Determination of the biaxial strain in the (11-20) plane that yields a target volume per atom in Si (P6_3/mmc)

We determine the biaxial strain in the (11-20) plane at which the volume per atom of Si (P6_3/mmc) reaches 21.0 Å³ to within 0.1 Å³, using PBEsol calculations performed with VASP. The set of settings at which runs were possible comprises 0, +1, +2 and +3 % and no others.

The first run, at 0 %, gives 20.0 Å³.

The value obtained so far is too low. Since stretching a crystal usually gives it more volume, the next run used +2 %, which gave 20.7 Å³.

The straight line through the preceding two runs meets the target at roughly +2.9 %. At the nearest available setting, +3 %, the result is 21.0 Å³.

This falls within the tolerance, and the search is accordingly concluded.